A survey of crystals that contain strontium in search of a wanted bulk modulus

Suppose we need a crystal with a bulk modulus of 24.56 GPa, within 5.00 GPa, from a set of 16 crystals that contain strontium. Calculations with MACE-MPA-0 in MACE are done for one candidate after another. The following table gives the volume per atom of the candidates, as found in earlier calculations.

```
candidate           volume per atom (Å³)
SrGaBO4 (Pnma)                     12.05
Sr2VAsO6 (P4/mmm)                  12.18
SrCaSb4O12 (P-31m)                 14.47
SrInSn (Pnma)                      31.28
SrHfZnCd3Sb4 (Pm)                  26.85
SrPbSe2 (R-3m)                     30.96
Sr2HfTaO6 (C2/m)                   13.65
SrCa2Cu3O6 (Cmmm)                  12.57
BaSrCu2Ge6 (Amm2)                  21.43
KSr2AsCl2 (P-6m2)                  32.22
SrCd2Sb2 (P-3m1)                   31.39
Ba2Sr7 (P-3m1)                     56.02
Sr4TeS3 (Pm-3m)                    30.57
Sr2TiIrS6 (I4/m)                   21.04
BaSrLaRuO6 (R3)                    15.67
SrSn2PbO6 (P4/mmm)                 13.89
```

The choice is guided by a trend seen in earlier results for crystals that contain strontium: a larger volume per atom mostly comes with a lower bulk modulus.

For Sr2TiIrS6, the first candidate, the result is 79.56 GPa.

Being above the target, this points to a larger volume per atom, so we try KSr2AsCl2 at 32.22 Å³. It yields 22.16 GPa.

It matches the target of 24.56 GPa, and the search stops with this crystal.